To find which of 8 crystals of space group P2/m has a maximum atomic spin moment of 1.8 μB within 0.1 μB, I calculated the candidates one by one using FLEUR at the LDA (VWN) level. The crystal structures were relaxed beforehand with a different method, PBE.

The table below lists the density of states near the Fermi level of each candidate, taken from earlier calculations.

| candidate | DOS within 0.2 eV of the Fermi level (states/eV per atom) |
|---|---|
| Ni2PdPt | 1.7 |
| MnFe2CoNi2 | 0.9 |
| Fe2CoCu | 1.0 |
| CoNi2Pt | 1.4 |
| FeNi2Pt | 1.1 |
| MnCu5 | 0.5 |
| Ni5Pt | 1.8 |
| MnNi2Pt | 1.0 |

Earlier results show a tendency among crystals of space group P2/m: a higher density of states near the Fermi level mostly goes with a smaller maximum atomic spin moment. This served as a guide for the choice. A first calculation for Ni2PdPt gave 0.8 μB. With the result too low, a lower density of states near the Fermi level was called for, and FeNi2Pt (1.1 states/eV per atom) came next, giving 2.8 μB. A straight line through the last two results put the target at a density of states near the Fermi level of about 1.4 states/eV per atom. Of the remaining candidates, CoNi2Pt came nearest (1.4 states/eV per atom) and gave 1.8 μB. That places the crystal within the tolerance, and the search among the candidates ended there.